**Target Young's modulus search in crystals that contain lead**

Using UPET with PET-MAD-S 1.6, candidates from 12 crystals that contain lead are calculated one by one until one has a Young's modulus of 60.9 GPa within 3.0 GPa.

The mean nearest-neighbour distance of each candidate is known from earlier calculations, as listed below.

```
candidate	structure	mean nearest-neighbour distance (Å)
Pb4Se3S	Pmmm	3.05
Sn2Pb2Te3Se	C2/m	3.14
GeSn2Pb	P3m1	2.74
Si5Ge4PbC2	Cm	2.13
CsPbI3	Pnma	3.34
Cs2CdPbH6	Fm-3m	2.32
KPbIBrCl	Pmmm	3.16
Zn3Sn2PbAs2P4	I2_12_12_1	2.44
Si3Ge5Pb2	R3m	2.49
SnPb2S4	Ama2	2.54
LiZrPb2	P4/nmm	2.92
GaPb4	I4/mmm	3.32
```

Guiding the choice is a trend from earlier results for crystals that contain lead: those with a larger mean nearest-neighbour distance mostly have a lower Young's modulus.

First up: LiZrPb2, with a Young's modulus of 90.2 GPa. Too high. Turning to a larger mean nearest-neighbour distance, the next candidate is GaPb4 (3.32 Å), which gives 16.3 GPa. Drawing a straight line through the last two points suggests a mean nearest-neighbour distance of roughly 3.08 Å, so Pb4Se3S (3.05 Å) is next. It gives 60.7 GPa. That matches the target of 60.9 GPa, so this is the crystal the search was looking for. Total: three runs.